We look for a crystal among 13 crystals that contain tellurium with a formation energy of -0.5661 eV/atom, to within 0.0300 eV/atom. Each run covers one candidate, with PBE+D3 in CP2K.

For guidance, the table gives the mean atomic mass of every candidate, already known.

```
candidate   structure  mean atomic mass (u)
LiIn2AgTe4        I-4                   107
Bi6TeSe5         P3m1                   148
HgPbTe2           R3m                   166
LiGa2AgTe4        I-4                    96
Hg3TeSeS         P3m1                   140
MgTe        rock salt                    76
Sb4Te3S3           Cm                    97
Mg4Te3Se        P-4m2                    70
Zn2TeSe          P3m1                    84
Hg4Te2SeS        Aem2                   146
Ca5Te4O        I4/mmm                    73
CdHgTeSe          R3m                   130
Sb2Te3           R-3m                   125
```

Earlier results for crystals that contain tellurium show that those with a higher mean atomic mass mostly have a higher formation energy. This guides the choice.

We start with CdHgTeSe. Its formation energy comes out as -0.3891 eV/atom.

This is too high, so next is a crystal with a lower mean atomic mass: Sb2Te3, with 125 u. It gives -0.1355 eV/atom.

The result for Sb2Te3 moved away from the target, against the rule of thumb, so mean atomic mass is not all that counts. The search continues. Since the value is too high, we pick LiGa2AgTe4, whose mean atomic mass is lower at 96 u. The result is -0.4616 eV/atom.

A straight line through the last two results puts the target at a mean atomic mass of about 87 u. Of the remaining candidates, Zn2TeSe comes nearest (84 u) and gives -0.5533 eV/atom.

This crystal fits the target within tolerance, so the search stops here.